Finding the isotropic strain at which Sb (R-3m) reaches a target pressure

The goal is a pressure of -3.5 GPa for Sb (R-3m), within 0.2 GPa, by adjusting the isotropic strain. The runs below were done with r2SCAN+rVV10 in the unnamed code. The set of settings is fixed at -4.72, -4.36, -1.2, +0.43, +0.47, +1.12, +2.43, +2.83 and +3.51 %, and runs outside that set are not possible.

At +0.43 % the result is -0.5 GPa. Here it helps to recall that compressing the lattice raises the pressure. The value is currently too high, so the next run uses +0.47 % and gives -0.6 GPa. Fitting a straight line to the last two runs gives roughly +1.630 %. Taking the nearest available setting, +1.12 %, the result is -1.3 GPa. A straight line through the last two runs reaches the target at about +3.163 %. The nearest available setting is +2.83 %, which gives -3.0 GPa. Drawing a straight line through the last two points puts the target near +3.333 %. I used +3.51 %, the closest available setting, and got -3.5 GPa. This result is close enough to -3.5 GPa, and the search ends after five runs.